Searching crystals of space group Immm for a wanted shear modulus

The task here is to pick out, from 9 crystals of space group Immm, one with a shear modulus of 90.1 GPa to within 2.0 GPa. The shear modulus is calculated one crystal after another, using MEAM in LAMMPS 22 Jul 2025. Here is the volume per atom for each candidate, taken from earlier calculations.

| candidate | volume per atom (Å³) |
|---|---|
| Al6Co | 15.1 |
| Ni2Pd | 12.4 |
| Co2Ni3 | 11.0 |
| Ni3Pd2 | 12.6 |
| Co3Cu2 | 11.5 |
| FeCo4 | 11.2 |
| Co2Ni5 | 11.0 |
| Cu4Pt | 12.5 |
| Ni6Pd | 11.6 |

For crystals of space group Immm, previous results show the shear modulus is mostly lower where the volume per atom is larger. We use this to pick the next candidate. I started with Ni3Pd2, which gives a shear modulus of 62.2 GPa. The result is below the target, so the next candidate should have a smaller volume per atom. Co2Ni3 has 11.0 Å³ and comes out at 88.8 GPa. That matches the target of 90.1 GPa, and the search is done after two runs.